### Determination of the biaxial strain in the (001) plane that yields a prescribed volume per atom in Si (Ia-3)

The biaxial strain in the (001) plane at which the volume per atom of Si (Ia-3) reaches 17.956 Å³, within 0.030 Å³, is sought here by calculations with PBEsol in Quantum ESPRESSO. The settings considered here are restricted to -2.4, -1.6, -0.8 and 0 %.

The search is begun at −2.4 %, where 17.355 Å³ is found. It is known that stretching a crystal usually gives it more volume. With the current value too low, the calculation was therefore repeated at −1.6 %, which yielded 17.558 Å³. A straight line through the last two runs reaches the target at about −0.03 %. The nearest available setting, 0 %, gives 17.953 Å³. The target is thus reached within the tolerance, and the search was completed after three runs.